Goal: a density of 3.98 g/cm³ for Al5InN6 (Cm), within 0.01 g/cm³, by adjusting the biaxial strain in the (100) plane. Calculations: CHGNet 0.3.0, the chgnet package. Runs are possible at -1.2, 0, +1.2 and +2.4 % and at no other settings.

I began with 0 % and got 4.03 g/cm³. The result so far is too high. Since stretching a crystal usually lowers its density, I moved to +1.2 %, which gives 3.98 g/cm³. That is within the tolerance, so the search ends here.